### Matching a target formation energy among crystals of space group P2_1/c

The search looked for a formation energy of -1.9840 eV/atom, within 0.1000 eV/atom, among 12 crystals of space group P2_1/c. Each candidate was calculated in turn in VASP at the r2SCAN level.

Earlier calculations had given the mean nearest-neighbour distance for each candidate, listed in the table below.

| candidate | mean nearest-neighbour distance (Å) |
|---|---|
| HfSe2 | 2.6571 |
| HfSiO4 | 1.8231 |
| Ge2O3 | 1.9004 |
| PdBi | 2.8650 |
| NiIrGe2 | 2.3983 |
| Ca3WO6 | 2.0445 |
| Rb2SnI6 | 3.0780 |
| SrBiO3 | 2.2256 |
| MgAs2P2 | 2.3587 |
| NbVSe4 | 2.5347 |
| Y2Si2O7 | 1.7416 |
| TaFeO4 | 1.9805 |

The choice of candidates followed earlier results for crystals of space group P2_1/c, in which a larger mean nearest-neighbour distance mostly came with a higher formation energy.

The first candidate was PdBi, whose formation energy came out as -0.2554 eV/atom. Since the value exceeded the target, the next candidate was SrBiO3, with a smaller mean nearest-neighbour distance of 2.2256 Å. Its result was -2.0314 eV/atom. With this result the crystal sought was found, and no further candidates were calculated.